Calculations with optB88-vdW in CP2K 2026.2 determine the biaxial strain in the (001) plane at which TaCo3Ru3W (P4mm) has an in-plane stress of -2.9 GPa, to within 0.6 GPa. The available settings are limited to -1.5, -0.75, +0.75 and +1.5 %.

Run 1 at +0.75 % yields 2.8 GPa. More stretching needs more tensile stress. With the value too high, the next run uses -0.75 % and gives -3.1 GPa. This is within tolerance. The search ends.